Tuning ZrTiO4 (P2/c) to a set volume per atom through the biaxial strain in the (010) plane

For ZrTiO4 (P2/c), the biaxial strain in the (010) plane is changed until the volume per atom comes to 13.08 Å³, within 0.02 Å³. Method: r2SCAN. Program: the unnamed code. Runs are available only at -1, 0, +1 and +2 %.

Run 1 at 0 % gives 12.86 Å³. The value so far is too low. Since stretching a crystal usually gives it more volume, the next setting is +2 %. It gives 13.07 Å³. That is close enough to 13.08 Å³. Search done after two runs.